Tuning the density of CrFeB2 (I4_1md) by strain along [110] under uniaxial stress

We want to find the strain along [110] under uniaxial stress at which CrFeB2 (I4_1md) has a density of 6.520 g/cm³, within 0.006 g/cm³. The runs are done with PBE, using VASP. We should keep in mind that runs can only be made at the following settings: -1, 0, +1 and +2 %.

The first run, at -1 %, gives 6.564 g/cm³.

The value so far is too high. Since stretching a crystal usually lowers its density, the next setting should lie on the side this indicates, and so we take 0 %, which gives 6.524 g/cm³.

With this the target of 6.520 g/cm³ is reached within the tolerance, and the search ends after two runs.